**Which biaxial strain in the (001) plane puts the Fermi velocity of Nb (bcc) where I want it**

I am searching for the biaxial strain in the (001) plane that brings the Fermi velocity of Nb (bcc) to 5.499 ×10⁵ m/s, within 0.010 ×10⁵ m/s. Each run is a PBEsol calculation in FLEUR MaX-R8.1. Geometries: relaxed earlier with r2SCAN, then kept fixed for these calculations. I can only run the calculations at 0, +0.8, +1.6 and +2.4 %.

Run 1 at +1.6 %: 5.395 ×10⁵ m/s. Too low. With a single point I cannot tell the direction, so I tried 0 % as well and got 5.569 ×10⁵ m/s. A straight line through the last two runs reaches the target at about +0.64 %. The nearest setting available is +0.8 %, which gives 5.495 ×10⁵ m/s. This is within tolerance, so the search ends after three runs.